### InAs (rock salt): finding the strain along [110] under uniaxial stress that gives the wanted uniaxial stress

At which strain along [110] under uniaxial stress does the uniaxial stress of InAs (rock salt) reach -0.66 GPa, within 0.10 GPa? I answered this with PBEsol calculations in VASP. Runs are possible at -1.6, -0.8, +0.8 and +1.6 % and at no other settings.

The first run, at +1.6 %, gives 1.01 GPa. The result so far is too high. Since more stretching needs more tensile stress, I moved to +0.8 %, which gives 0.55 GPa. By a straight line through the two latest results the target lies at about -1.30 %. At -1.6 %, the closest available, I get -1.23 GPa. Drawing a straight line through the last two results puts the target near -0.83 %. So next is -0.8 %, giving -0.61 GPa. That is close enough to -0.66 GPa, so I ended the search here.